Following the mean nearest-neighbour distance of BN (single layer) as the biaxial strain in its plane changes, up to the target value

The question here is at which biaxial strain in its plane the mean nearest-neighbour distance of BN (single layer) reaches 1.450 Å, within 0.003 Å, and we answer it with PET-MAD-S 1.6 calculations in UPET 0.3.1. Keep in mind, though, that runs are possible at 0, +1, +2 and +3 % and nowhere in between.

The first run is at 0 %, and it comes out at 1.445 Å. What we have so far is too low. Physics helps here: stretching a crystal usually moves its atoms apart. Following that, the next setting is +2 %, and it gives 1.473 Å.

The target is somewhere between 0 % and +2 %. We pick +1 %, which lies between them, and that gives 1.459 Å. So 0 % and +1 % sit next to each other in the list of settings, and the target, 1.450 Å, falls between their results, yet neither is close enough. The best we can do is 0 %, which gives 1.445 Å. Drawing a straight line between the two results, the target would be reached at about +0.4 %.

If you want the whole sequence at a glance, every run so far is in the table below, in the order it was made.

```
strain (%)	mean nearest-neighbour distance (Å)
0	1.445
2	1.473
1	1.459
```